The density of PdPtGe2 (Pmn2_1) is to be brought to 11.447 g/cm³, within 0.030 g/cm³, by adjusting the pressure. Each setting is calculated with PET-OMat-S using UPET. Calculations are available only at the following settings: 0, 2.5, 5 and 7.5 GPa.

The first run, at 0 GPa, gives 11.062 g/cm³. As the result to date is too low, and because pressure raises the density, the search moves to 2.5 GPa. This gives 11.263 g/cm³. A straight line through the last two runs reaches the target at about 4.8 GPa. The nearest available setting is 5 GPa, which gives 11.452 g/cm³. This value is acceptable, being within the tolerance, and the search concludes with three runs in all.